# Which biaxial strain in the (001) plane gives TaNbAl2O8 (Cm) the wanted in-plane stress

The in-plane stress of TaNbAl2O8 (Cm) should come to 2.65 GPa, within 0.60 GPa. The question is which biaxial strain in the (001) plane achieves this, and WC calculations in SIESTA 5.4.2 settle it. The calculations could be run only at -1.5, -0.75, +0.75 and +1.5 %.

The search begins at -0.75 %, which gives -2.98 GPa. The value stands too low at this point. Because more stretching needs more tensile stress, the right move is clear. The search goes to +1.5 %. There it finds 5.51 GPa. Following a straight line through the last two points leads to about +0.74 %. The nearest setting on offer is +0.75 %, and it yields 2.82 GPa. This result is close enough to the target of 2.65 GPa. The search is over after three runs.